## A target surface energy among films that contain titanium

Our target is a surface energy of 1.90 J/m², within 0.04 J/m², among 8 films that contain titanium. The surface energy is calculated one crystal at a time with WC in SIESTA 5.4.2. The table lists the mean nearest-neighbour distance of each candidate, as known from earlier calculations.

```
candidate,crystal structure,film,mean nearest-neighbour distance (Å)
HfTiO4(100),I-4m2,3.9 Å,1.89
TiSi(100),Cmmm,5.5 Å,2.64
TiMoN(110),I4_1md,5.9 Å,1.98
TiPdSi2(010),P2_1/m,7.0 Å,2.43
TiWO4(100),I-4m2,7.7 Å,1.89
TiAl2(001),I4_1/amd,12.1 Å,2.72
Ti2O3(0001),R-3c,6.9 Å,1.91
TiO2(100),rutile,7.0 Å,1.87
```

Earlier results give a guide for films that contain titanium: when the mean nearest-neighbour distance is larger, the surface energy is mostly higher as well. Our first calculation, for TiO2(100), gives 0.99 J/m². Since the result is below the target, we pick TiPdSi2(010), with a larger mean nearest-neighbour distance of 2.43 Å. Result: 1.63 J/m². The last two results, joined by a straight line, suggest a mean nearest-neighbour distance of about 2.67 Å. Nearest among the rest is TiSi(100) with 2.64 Å, and it comes out at 1.89 J/m². That matches 1.90 J/m² within the tolerance, so this crystal is our answer.